In this part we want to find which of 12 crystals of space group Amm2 has a formation energy of −3.06 eV/atom, within 0.10 eV/atom. The formation energy is calculated for one candidate at a time with PBE in VASP 6.6.1. We already have the mean atomic mass for all candidates. It is given in the following table.

```
candidate	mean atomic mass (u)
Sc3Cu2AuSi3	60.4
Sr2ScTaO6	49.7
Sc3Nb3Ni10B4	52.2
TaMoSi2Ge2	79.7
NbPb2SbO6	72.5
La2Be3As3P	62.3
Ga4SbAs2P	72.7
TaPb2BiO6	90.0
MnCu7Sb4	82.2
YVCoAg	76.7
SrY4PbO8	55.6
Au2PbBiP	168.2
```

Our choice was guided by earlier results for crystals of space group Amm2, where those with a higher mean atomic mass mostly also have a higher formation energy.

For Ga4SbAs2P, our first candidate, we get a formation energy of −0.27 eV/atom. This is too high, so next we tried a crystal with a lower mean atomic mass: Sc3Nb3Ni10B4, whose mean atomic mass is 52.2 u. It gives −0.37 eV/atom. This is higher than we want, so we went to Sr2ScTaO6, whose mean atomic mass of 49.7 u is lower. We get −3.15 eV/atom. This crystal fits the target of −3.06 eV/atom, and the search ends after three runs.